Matching a target density of states near the Fermi level within a set of films that contain cobalt

The task: find, among 14 films that contain cobalt, one with a density of states near the Fermi level of 0.785 states/eV per atom, to within 0.030 states/eV per atom. Each candidate is calculated separately with PBEsol in VASP. We already know the mean nearest-neighbour distance of every candidate from earlier calculations. Here they are.

| candidate | crystal structure | film | mean nearest-neighbour distance (Å) |
|---|---|---|---|
| CoAg2Sn(100) | P4/nmm | 4.1 Å | 2.57 |
| CoCu2(100) | I4/mmm | 4.9 Å | 2.33 |
| Fe2Co3Si4(111) | – | 9 Å, Fe at the surface | 2.27 |
| MnFe2Co(110) | P4mm | 5.9 Å | 2.37 |
| MnCo2Ge(110) | Heusler | 6.0 Å | 2.39 |
| Ti4Co5Si6(110) | – | 9 Å, Ti at the surface | 2.29 |
| FeCoNi(110) | I4mm | 5.2 Å | 2.41 |
| Fe2Co(010) | Fmmm | 9.9 Å | 2.39 |
| InFeCo2(110) | Heusler | 6.2 Å | 2.47 |
| CoNiSi2(010) | Pmn2_1 | 15.5 Å | 2.25 |
| CoIr(001) | C2/m | 12.9 Å | 2.50 |
| CoNiB2(100) | Pmn2_1 | 4.5 Å | 1.92 |
| Fe3Co2Ni5(110) | – | 9 Å, Co at the surface | 2.41 |
| CoPd(100) | Pmmn | 7.9 Å | 2.43 |

Earlier results for films that contain cobalt show that a larger mean nearest-neighbour distance mostly goes with a higher density of states near the Fermi level. This guides the choice.

First candidate: Ti4Co5Si6(110). Result: 0.637 states/eV per atom. Too low. We move to a larger mean nearest-neighbour distance and pick MnFe2Co(110), whose mean nearest-neighbour distance is 2.37 Å. This gives 1.349 states/eV per atom. A straight line through the last two results reaches the target at a mean nearest-neighbour distance near 2.31 Å. The closest candidate still left is CoCu2(100) (2.33 Å), which gives 0.772 states/eV per atom. So the search ends with this crystal, close enough to 0.785 states/eV per atom.